At which share of Li replaced by Na does the bulk modulus of LiH (rock salt) come to 29 GPa, within 1 GPa? The question is addressed by calculations with PBEsol, carried out in the unnamed plane-wave code. Calculations are available only at 0, 25, 50, 75 and 100 %, so the question can be answered only for these settings.

The search begins at 100 %, where the result is 24 GPa. Because the opening run at the extreme end of the range already produced a value below the target, the search could move in one direction only. At 50 % the result was 29 GPa. This meets the target: at 50 % the value is 29 GPa, close enough to 29 GPa, after two runs in total.